Candidates: 10 crystals that contain tantalum. Target bulk modulus 275.7 GPa ± 6.0 GPa. One calculation per candidate, PET-MAD-S 1.6, UPET 0.3.1. Known values of formation energy from previous calculations, per candidate:

| candidate | formation energy (eV/atom) |
|---|---|
| TaNbW12 (Cmmm) | -0.0260 |
| HfTaVC3 (C2/c) | -0.7863 |
| TaWMo2As4 (Pmm2) | -0.2414 |
| Ta2NbN3 (P-6m2) | -1.3584 |
| TaNb6N7 (R-3m) | -1.1189 |
| ZrTaSi2Ge2 (P2) | -0.4122 |
| Ti2TaNbRu4 (Pmmm) | -0.5931 |
| TaMo6 (Fmmm) | -0.0296 |
| TaSi2Ge2C (P3m1) | 0.2296 |
| TaMoN2 (C2/m) | -0.8231 |

For crystals that contain tantalum, earlier results give a trend: where the formation energy is higher, the bulk modulus is mostly lower. The choice of candidates follows this.

Began with TaNbW12, which gives 216.6 GPa.

To bring the result up, Ti2TaNbRu4 is calculated next, with a lower formation energy of -0.5931 eV/atom. It gives 164.8 GPa.

Away from the target with Ti2TaNbRu4, contrary to what formation energy suggested. Continuing the search. To bring the result up, TaNb6N7 is calculated next, with a lower formation energy of -1.1189 eV/atom. It gives 249.0 GPa.

A line through the last two points gives formation energy near -1.2856 eV/atom. Ta2NbN3, at -1.3584 eV/atom, is nearest. Result 275.8 GPa.

This is the crystal sought. Search closed.